Finding the strain along [010] under uniaxial stress at which Si3GeO8 (C2) reaches a set density

Target for Si3GeO8 (C2): a density of 2.62 g/cm³, within 0.01 g/cm³. I vary the strain along [010] under uniaxial stress and calculate each setting with rigid-ion Morse in LAMMPS. The settings available to me are -2.4, -1.2, 0, +1.2 and +2.4 %, and no others.

The first setting I try is 0 %. Result: 2.72 g/cm³. The last result is too high, and stretching a crystal usually lowers its density. I therefore chose +1.2 % as the next setting. Result: 2.67 g/cm³.

Taking the last two points as a straight line puts the target at roughly +2.4 %, so I go to +2.4 %, the nearest setting. It gives 2.61 g/cm³. +2.4 % meets the target: 2.61 g/cm³, after three runs.